Finding the pressure at which Si4Ge4Sn3C3 (R3m) reaches a target density

Goal: find the pressure that gives Si4Ge4Sn3C3 (R3m) a density of 5.458 g/cm³, to within 0.020 g/cm³. Method: r2SCAN+rVV10 in the unnamed plane-wave code. The available settings are 0, 2, 4 and 6 GPa. No other values can be run.

The first run is at 0 GPa. It gives 5.163 g/cm³. The current result is too low. We know that pressure raises the density. So we move to 4 GPa. The result there is 5.451 g/cm³. This meets the target of 5.458 g/cm³. The search took two runs.